### Pressure required for a given mean nearest-neighbour distance of Ca3H2I4 (I4/mmm)

At which pressure does the mean nearest-neighbour distance of Ca3H2I4 (I4/mmm) come to 2.6193 Å, within 0.0060 Å? Calculations with r2SCAN, performed in GPAW 26.7.0, are used to answer this. Calculations are available only at the following settings: 0, 1.5, 3 and 6 GPa.

The search begins at 0 GPa, which gives 2.6488 Å. At this stage the result is too high. It is known that pressure usually brings the atoms closer together. The search therefore moves to 3 GPa, where the value is 2.5945 Å. A linear estimate from the last two runs places the target near 1.6 GPa. The run is therefore made at 1.5 GPa, the closest available setting, and gives 2.6179 Å. This is within the tolerance of the target, and the search ends.